We want to find the share of S replaced by Se that brings the lattice parameter c of AlGaS3 (Cm) to 7.238 Å, within 0.020 Å. The lattice parameter c is calculated with PBEsol, using GPAW 26.7.0. Runs are possible at 0, 33.3, 50, 83.3 and 100 % and at no other setting.

A first run at 33.3 % gives 7.108 Å. The value is too low, and a single run does not indicate the direction. A second run at 83.3 % therefore follows, and it gives 7.284 Å. Because the target lies between the values found at 33.3 % and 83.3 %, the setting 50 % in between is tried. It gives 7.201 Å. Between 50 % and 83.3 %, two adjacent settings, the result passes through 7.238 Å, yet neither setting lands within the tolerance. The closest result is 7.201 Å, from 50 %. A linear estimate places 7.238 Å at roughly 65 %.

All of the runs described above appear in the table below, listed in order of execution.

| share replaced (%) | c (Å) |
|---|---|
| 33.3 | 7.108 |
| 83.3 | 7.284 |
| 50 | 7.201 |